Volume per atom among crystals that contain indium

Calculations with r2SCAN in VASP 6.6.1 are made, one candidate after another, to find which of 12 crystals that contain indium reaches a volume per atom of 18.669 Å³ within 0.700 Å³. As a guide, the table below gives the mean atomic mass, which is known for every candidate:

| candidate | structure | mean atomic mass (u) |
|---|---|---|
| InFeO3 | R3c | 44 |
| ZnInBiTe | R3m | 129 |
| In5As3P2 | Imm2 | 86 |
| Li2InCd | F-43m | 60 |
| AlIn | Cmmm | 71 |
| InAg | R-3m | 111 |
| AlIn4BBi4P2 | C222 | 116 |
| Al4InSb5 | Cm | 83 |
| LaIn4Bi3O12 | Pm | 71 |
| MgInBr3 | Pnma | 76 |
| Sr2VInO6 | P4/mmm | 44 |
| InCuAgAu | F-43m | 121 |

Among crystals that contain indium, a higher mean atomic mass has generally gone together with a larger volume per atom in earlier results, and the search makes use of this.

The first calculation concerns Al4InSb5, and the result is 30.567 Å³. Since the value is too high, InFeO3 is calculated next, its mean atomic mass (44 u) being lower. The result is 11.471 Å³. A straight line through the preceding two results points to a mean atomic mass of about 59 u. The candidate nearest this value is Li2InCd (60 u), for which 18.939 Å³ is obtained. Its value lies within the tolerance, and this crystal is accordingly the one that was sought. The search required three runs.